The aim is to find the biaxial strain in the (0001) plane at which ZrSiC2 (P3m1) has a band gap of 0.62 eV, within 0.02 eV. The band gap is calculated with PBEsol in VASP. Calculations are available only at -2, -1, 0, +1 and +2 %.

A first calculation at 0 % gives 0.68 eV. This is too high, and one run does not show in which direction to go, so a second run is made at +2 %. It gives 0.86 eV. The last two runs, joined by a straight line, point to about −0.7 %. At −1 %, the nearest available setting, the result is 0.61 eV. With this result inside the tolerance, the search is complete after three runs.